In search of the right strain along [100] under uniaxial stress: the volume per atom of LaBrCl2 (Pm)

At which strain along [100] under uniaxial stress does the volume per atom of LaBrCl2 (Pm) reach 27.38 Å³, within 0.04 Å³? Calculations with PBEsol in Quantum ESPRESSO 7.5 are used to answer this question. Calculations are available only at the following settings: -3, -1.5, 0, +1.5 and +3 %.

At -3 %, the starting point, the calculation returns 26.81 Å³. It is well established that stretching a crystal usually gives it more volume. As the current result was too low, the setting 0 % was the sensible next choice, and it returned 27.20 Å³. A straight line through the previous two results meets the target at approximately +1.4 %. Running at the nearest available setting, +1.5 %, gives 27.40 Å³. With this result inside the tolerance, the search is complete after three runs.